## Screening films with (110) faces for a target electron affinity

The question is which of 13 films with (110) faces has an electron affinity of 4.5 eV, within 0.1 eV. The electron affinity is calculated with PBEsol in GPAW, one candidate at a time.

The mean nearest-neighbour distance of every candidate is available from previous calculations, listed below.

```
candidate          crystal structure                    film  mean nearest-neighbour distance (Å)
SrSe(110)                  rock salt                  11.0 Å                                3.032
Mg2Si(110)              antifluorite                  11.2 Å                                2.704
GaP(110)                 zinc blende                   9.7 Å                                2.357
KInS2(110)                     I-42d                   7.6 Å                                2.559
CsBrF(110)                    I4/mmm                   9.1 Å                                2.571
BP(110)                  zinc blende                   6.4 Å                                1.909
Sn4Pb2Te3Se3(110)               P2/m                   3.8 Å                                2.757
Zn5Se3O2(110)                      –  10 Å, O at the surface                                2.175
GeO2(110)                      I-42d                   5.4 Å                                1.720
Cs2HfCl6(110)                  Fm-3m                  10.9 Å                                2.685
KF(110)                            –  11 Å, K at the surface                                2.573
SnSeS(110)                    I4_1md                  10.6 Å                                2.569
CdSe(110)                zinc blende                  10.8 Å                                2.592
```

Earlier results for films with (110) faces show that those with a larger mean nearest-neighbour distance mostly have a smaller electron affinity. That is a useful guide when choosing the next candidate.

First up is Mg2Si(110), with an electron affinity of 3.7 eV. Too low. A smaller mean nearest-neighbour distance should help, so SnSeS(110) is next, with a mean nearest-neighbour distance of 2.569 Å, and it gives 5.3 eV. A linear estimate from the last two results suggests a mean nearest-neighbour distance of about 2.636 Å. Among those left, CdSe(110) is closest with 2.592 Å. Its result is 4.4 eV. So this crystal is the one, found after three runs.